The question here concerns BP (wurtzite): for what strain along [0001] under uniaxial stress is its mean nearest-neighbour distance equal to 1.921 Å, within 0.002 Å? I address it with PBEsol, as implemented in Quantum ESPRESSO. Calculations are available only at the following settings: -3.6, -2.4, -1.2 and 0 %.

The run at 0 %, with which I began, gives 1.951 Å. The value so far is too high. Since stretching a crystal usually moves its atoms apart, I move to −1.2 %, which gives 1.948 Å. I continued in the same direction, to −2.4 %, since the previous step had not gone far enough. The result there is 1.937 Å. A straight line through the last two runs reaches the target at about −4.1 %. The nearest available setting is −3.6 %, and there I obtain 1.921 Å. The result falls within the tolerance, and four runs were enough to reach it.